## The effective hole mass of crystals of space group C2/m: a screening study

We search 10 crystals of space group C2/m for a crystal whose effective hole mass is 1.911 mₑ to within 0.100 mₑ. Each candidate is calculated separately with PBE, using Quantum ESPRESSO.

Earlier calculations provide the band gap of all candidates, listed here.

| candidate | band gap (eV) |
|---|---|
| Ga2In2SiO8 | 1.60 |
| Al2In2SiO8 | 1.67 |
| Al2Ga3InN6 | 1.12 |
| Li2ScBiS4 | 1.63 |
| K4AgAuSb2 | 1.07 |
| Mg4ZnO5 | 3.33 |
| Sn3Pb4Te7 | 0.37 |
| Lu2Si2O7 | 4.90 |
| InAg3Bi2O6 | 1.51 |
| Mg3Sn2PbSe6 | 0.55 |

For crystals of space group C2/m, earlier results suggest that the effective hole mass is mostly larger where the band gap is larger. We use this as a guide. Al2In2SiO8 is the first candidate. Its result is 2.910 mₑ. This is too high, so we move to a crystal with a smaller band gap: Mg3Sn2PbSe6, with 0.55 eV. It gives 0.231 mₑ. From a straight line through the two most recent results, the target corresponds to a band gap of about 1.25 eV. The closest remaining crystal is Al2Ga3InN6 (1.12 eV), with a result of 0.559 mₑ. The result is too low. Going to a larger band gap leads us to Li2ScBiS4 (band gap 1.63 eV), with a result of 0.701 mₑ. After four runs, we stop the search without having found the crystal we were looking for. The rule we followed, together with the values obtained so far, places the wanted band gap between 1.63 eV and 1.67 eV. No candidate left on the list lies in that interval. The nearest value we obtained was 2.910 mₑ, for Al2In2SiO8.